# The minimum direct gap of crystals that contain silicon: a screening for a specified value

The question is which of 9 crystals that contain silicon has a minimum direct gap of 4.714 eV, within 0.300 eV. The minimum direct gap is calculated for one candidate at a time with PBE0@PBE in GPAW 26.7.0. The geometries were not optimized with the present method. They had been relaxed with r2SCAN in advance.

The mean atomic mass is already known for each candidate and is listed in the following table.

| candidate | mean atomic mass (u) |
|---|---|
| Si7Sn (Cm) | 39.4 |
| SnSiO4 (Cmmm) | 35.1 |
| Si7C (I-42m) | 26.1 |
| SiGe3O8 (P2) | 31.2 |
| SnSiO4 (P-42_1m) | 35.1 |
| Si2GeSnO8 (Immm) | 31.3 |
| Al2SiO5 (C2/c) | 20.3 |
| HfSiSe4 (I4_1/amd) | 87.1 |
| ZrSiO4 (I4_1/amd) | 30.6 |

Among crystals that contain silicon, earlier results indicate that a higher mean atomic mass mostly goes with a smaller minimum direct gap. The search uses this as a guide. Beginning with Si2GeSnO8, the calculation yields a minimum direct gap of 5.264 eV. This is above the target, so a crystal with a higher mean atomic mass is taken next. The choice is SnSiO4 (Cmmm), whose mean atomic mass is 35.1 u, and it gives 4.851 eV. The crystal thus meets the target of 4.714 eV, and the search concludes.